Search among crystals that contain chlorine for a crystal with a given effective electron mass

Among 12 crystals that contain chlorine, a crystal with an effective electron mass of 0.27 mₑ, within 0.03 mₑ, was sought. Candidates were calculated one after another using r2SCAN in the unnamed plane-wave code. Earlier calculations had already given band gap for every candidate. These values are listed below.

```
candidate     structure  band gap (eV)
Ag2HCl             R-3m          0.707
Th2BrN2Cl        P2_1/m          2.906
Cs4Sn4BrCl11         Pm          3.373
Na3Ag2Cl5          Immm          2.547
LiCuBrCl           P3m1          1.698
Cs2LiYCl6         Fm-3m          5.463
Cs2Sn2Br5Cl      Pmc2_1          2.840
K4BrCl3            R-3m          5.231
Th2BrN2Cl          P4mm          2.913
K2PtCl4          P4/mmm          2.166
KIn2Cl3            Immm          2.451
K2TeCl6           Fm-3m          2.700
```

Earlier results for crystals that contain chlorine showed that those with a larger band gap mostly had a larger effective electron mass. This guided the choice of candidates.

1. The first calculation, for Cs2LiYCl6, gave 1.41 mₑ.
2. Since the last result exceeded the target, Ag2HCl was tried next, as its band gap of 0.707 eV was smaller. It gave 0.16 mₑ.
3. The result was below the target, so the next candidate had a larger band gap. This was LiCuBrCl (1.698 eV), which gave 0.34 mₑ.

Outcome of the search: no match. Following the results and the rule used to choose candidates, the band gap of the wanted crystal was expected to lie between 0.707 eV and 1.698 eV. No untried candidate was in that window. The closest value, 0.34 mₑ, came from LiCuBrCl.